This search looked for the pressure at which MgGeO3 (I4/mcm) had a band gap of 2.538 eV, within 0.030 eV. All runs used PBE in VASP. Calculations were possible only at 0, 2.5, 5, 7.5 and 10 GPa, so the search was restricted to these settings.

We started at 0 GPa, which gave 2.200 eV.

The opening run sat at one end of the range of settings, and its result was too low. That left settings on one side only, and the run at 2.5 GPa that followed gave 2.363 eV.

The last two runs, joined by a straight line, pointed to about 5.2 GPa. The next run was therefore made at 5 GPa, the nearest available setting, and gave 2.520 eV.

This met the requirement, and no further runs were made.